**Finding a target mean nearest-neighbour distance among crystals of space group I-4**

I want to find which of 8 crystals of space group I-4 has a mean nearest-neighbour distance of 2.4570 Å, within 0.0500 Å. I calculate the mean nearest-neighbour distance for one candidate at a time with SevenNet-l3i5+D3(BJ) in SevenNet. The mean atomic mass is already known for every candidate and is listed below.

| candidate | mean atomic mass (u) |
|---|---|
| CaIn2Te4 | 111.4 |
| AlNO4 | 17.5 |
| BNO4 | 14.8 |
| In2CdTe4 | 121.8 |
| SiGeSn2O8 | 38.8 |
| TlCu2BSe4 | 82.3 |
| GaNO4 | 24.6 |
| InCu2BSe4 | 71.1 |

For crystals of space group I-4, earlier results suggest that when the mean atomic mass is higher, the mean nearest-neighbour distance is mostly larger as well. That guides my next pick.

1. First run: AlNO4, with a mean nearest-neighbour distance of 1.4498 Å.
2. To bring the value up I chose TlCu2BSe4, whose mean atomic mass of 82.3 u is higher. Its result is 2.2471 Å.
3. A straight line through the last two results puts the target at a mean atomic mass of about 99.4 u. Among those left, CaIn2Te4 comes nearest (111.4 u), and it gives 2.8658 Å.

I am closing this search without a match. Going by the results so far and the rule I used to pick candidates, the crystal I want should have a mean atomic mass between 82.3 u and 111.4 u, but none of the untried candidates falls in that range. The closest I got, after three runs, was 2.2471 Å, for TlCu2BSe4.